**Finding the biaxial strain in the (0001) plane that gives Ga4CdSb4Se (R3m) the wanted strain normal to the plane**

The question is at which biaxial strain in the (0001) plane the strain normal to the plane of Ga4CdSb4Se (R3m) reaches 0.43 %, within 0.08 %. We answer it with r2SCAN calculations in VASP 6.6.1. The set of possible runs is limited to -1.6, -0.8, +0.8 and +1.6 %.

Our first setting is +0.8 %, and it gives −0.38 %.

The current value is too low. It is known that a crystal that is stretched in a plane usually gets thinner across it. Following that, the next setting is −0.8 %, with a result of 0.40 %.

Since this is within the tolerance of the target value, there is no need for another run.